Among 11 films that contain caesium, a crystal with a surface energy within 0.010 J/m² of 0.055 J/m² is sought. Each candidate is calculated in turn with SevenNet-l3i5, using SevenNet 0.13.0.

The table below lists the mean nearest-neighbour distance of each candidate from earlier calculations.

```
candidate          crystal structure    film  mean nearest-neighbour distance (Å)
CsC8(10-10)                   P6/mmm   4.3 Å                                1.497
CsTlI2(10-10)                  P-3m1   4.5 Å                                3.556
CsNaAu2(110)                  P4/mmm   8.3 Å                                3.184
CsNa2Bi(110)                 Heusler   8.6 Å                                3.455
Cs3K2AgSb2(11-20)               R-3m   9.3 Å                                3.334
Cs2O(11-20)                     R-3m   4.1 Å                                2.644
Cs3AlF6(110)                   Fm-3m  13.0 Å                                2.178
Cs2YAgF6(110)                  Fm-3m   6.6 Å                                2.365
CsIBr2(10-10)                   R-3m   7.4 Å                                2.975
Cs2PtI3Cl3(11-20)                R3m  12.1 Å                                2.752
CsRbGeF6(110)                  F-43m   9.5 Å                                2.103
```

Since earlier results for films that contain caesium mostly pair a larger mean nearest-neighbour distance with a lower surface energy, the candidates are chosen accordingly.

For the first candidate, Cs3K2AgSb2(11-20), the surface energy comes out as 0.119 J/m².

This is too high, so a crystal with a larger mean nearest-neighbour distance is next: CsNa2Bi(110), with a mean nearest-neighbour distance of 3.455 Å. It gives 0.053 J/m².

This crystal meets the target of 0.055 J/m² within the tolerance, and the search stops.